The question is this. At which biaxial strain in the (110) plane does the band gap of Al2Ga3InP6 (P-4m2) reach 1.43 eV, within 0.01 eV? We answer it with calculations using rSCAN in GPAW. The crystal structures were relaxed beforehand with PBEsol, a different method from the one used for these values. Runs can only be made at -3, -2, -1 and 0 %.

Our first run is at 0 %. It yields 1.71 eV. The first setting tried was the outermost one available. The value it produced was too high. Only one direction is left open. The next run uses -2 % and returns 1.52 eV. Following the straight line through the last two runs leads to about -2.9 %. So the next run is at -3 %, which yields 1.43 eV. That is close enough to 1.43 eV, and we can stop here.